The density of Pd (fcc) should come to 12.000 g/cm³ (tolerance 0.050 g/cm³). The pressure is varied, and each setting is calculated with MEAM in LAMMPS. Runs can be done only at 0, 5, 10 and 20 GPa.

The first setting tried is 10 GPa, which gives 12.568 g/cm³.

Pressure raises the density. With the value too high, that points to 0 GPa as the next setting. Result: 12.017 g/cm³.

That is within the tolerance of the target, so the search stops here.